Problem: among 8 crystals that contain aluminium, find one with a density within 0.090 g/cm³ of 11.103 g/cm³. Method: PBE, in VASP 6.6.1, calculating one candidate after another. For each candidate, the mean atomic mass is known in advance. It is listed here.

\begin{tabular}{lr}
\hline
candidate & mean atomic mass (u) \\
\hline
Al6CoRh (P-6m2) & 40.5 \\
Al2Ga3As3N2 (Imm2) & 51.6 \\
Al2GaIn3N6 (Cm) & 46.0 \\
LaAl3 (P6\_3/mmc) & 55.0 \\
AlIn5AsPN4 (Cm) & 63.6 \\
AlCoNiIr (F-43m) & 84.2 \\
AlIn4Sb2N3 (R3m) & 77.2 \\
K2LiAlF6 (Fm-3m) & 22.6 \\
\hline
\end{tabular}

For crystals that contain aluminium, earlier results suggest that the density tends to be higher when the mean atomic mass is higher. We let this guide the search. Starting with AlIn5AsPN4, we find a density of 5.774 g/cm³. Since the value is too low, we look for a higher mean atomic mass. AlCoNiIr, at 84.2 u, gives 11.161 g/cm³. That matches the target of 11.103 g/cm³, and the search is complete.